Finding the share of N replaced by As at which GaN (wurtzite) reaches a given lattice parameter c

GaN (wurtzite): which share of N replaced by As gives a lattice parameter c of 5.5435 Å, to within 0.0700 Å? Calculations with MACE-MPA-0+D3(BJ) in MACE should answer this. Calculations are limited to the settings 0, 33.3, 50, 83.3 and 100 %.

At 0 % the result is 5.2104 Å. A value below the target at the end of the range leaves only one direction open. The run with 50 % comes next and gives 5.8333 Å.

The last two runs, joined by a straight line, meet the target at roughly 27 %. Using 33.3 %, the nearest available, gives 5.5503 Å. That meets the target of 5.5435 Å within tolerance. No further runs needed.

All runs described above are listed below in the order in which they were made.

| share replaced (%) | c (Å) |
|---|---|
| 0 | 5.2104 |
| 50 | 5.8333 |
| 33.3 | 5.5503 |